Which of 14 films that contain magnesium has a surface energy of 0.43 J/m², within 0.05 J/m²? To answer this, we calculate the surface energy with PBEsol in the unnamed plane-wave code, one candidate at a time.

The following table shows the mean nearest-neighbour distance of the candidates, as found in earlier calculations.

```
candidate          crystal structure    film  mean nearest-neighbour distance (Å)
Mg4VO5(001)                     I4/m   4.2 Å                                2.097
MgSc2N(10-10)               P6_3/mmc   5.5 Å                                2.349
Mg2Zn2SeS3(11-20)               P3m1   5.9 Å                                2.329
Mg2PtSn(0001)               P6_3/mmc   8.4 Å                                2.712
MgPbO3(11-20)                    R3c   8.1 Å                                2.058
MgZn2N2(10-11)                 P-3m1   5.1 Å                                2.065
Mg2TeS(11-20)                   P3m1   8.6 Å                                2.520
Mg2BrCl3(11-20)                P-6m2  10.8 Å                                2.429
MgCdSeS(11-20)                  P3m1   8.3 Å                                2.457
MgZnTe2(110)                   I-42d   6.7 Å                                2.621
Mg4NiO5(100)                    C2/m  17.1 Å                                2.029
MgCd3Te4(11-20)                  R3m   4.6 Å                                2.732
MgZnCdO3(010)                     Cm  10.0 Å                                1.962
MgTiO3(11-20)                    R3c  10.1 Å                                1.876
```

In earlier results for films that contain magnesium, the mean nearest-neighbour distance and the surface energy have mostly moved in opposite directions, so that a larger mean nearest-neighbour distance usually means a lower surface energy. We follow this pattern when choosing the next candidate.

Our first choice is Mg2TeS(11-20), and its surface energy turns out to be 0.35 J/m². That is too low, so the next candidate should have a smaller mean nearest-neighbour distance: MgCdSeS(11-20), at 2.457 Å. It gives 0.42 J/m². This crystal therefore meets the target, and the search stops after two runs.